Task: find the pressure at which Sr3Hf2SnO9 (P4/mmm) has a lattice parameter c of 12.1912 Å, within 0.0080 Å. The runs use r2SCAN in VASP 6.6.1. We can run the calculation at 0, 2.5, 5 and 7.5 GPa only.

The calculation at 0 GPa comes first. It gives 12.2438 Å. The current value is too high. Physics tells us that pressure usually shortens the lattice parameters. This points to 2.5 GPa, which gives 12.1883 Å. The value lies within the tolerance, so we stop. Between the runs, the value would be exactly 12.1912 Å at about 2.37 GPa.